There are 13 crystals that contain nitrogen to choose from. We want one whose effective hole mass is 0.583 mₑ, within 0.030 mₑ, and we calculate one candidate at a time with r2SCAN+rVV10 in VASP. The band gap of each candidate has been calculated before. These results are collected below.

| candidate | band gap (eV) |
|---|---|
| YSc2InN4 (P2/m) | 1.19 |
| B2PN (P-4m2) | 0.66 |
| ZrNCl (R-3m) | 2.05 |
| Al5BN6 (R3) | 5.11 |
| AlB2N3 (Fmm2) | 3.38 |
| B3AsN2 (R32) | 1.36 |
| B4PN3 (Imm2) | 1.72 |
| Ga6AsN5 (R32) | 0.33 |
| ScBN2 (Pmma) | 0.62 |
| YSc4GaN6 (Cm) | 0.81 |
| H4CN2O (P-42_1m) | 5.53 |
| Al3B5P2N6 (P3m1) | 0.32 |
| InB2N3 (Cmcm) | 1.07 |

We can make use of earlier results for crystals that contain nitrogen. In those, the band gap and the effective hole mass mostly rise together, so a larger band gap points to a larger effective hole mass.

Our first calculation is for B3AsN2. The effective hole mass is 1.017 mₑ.

Too high. To bring the value down, we move to a smaller band gap. The next candidate is ScBN2 with 0.62 eV, and it gives 0.595 mₑ.

This crystal meets the target of 0.583 mₑ. The search took two runs.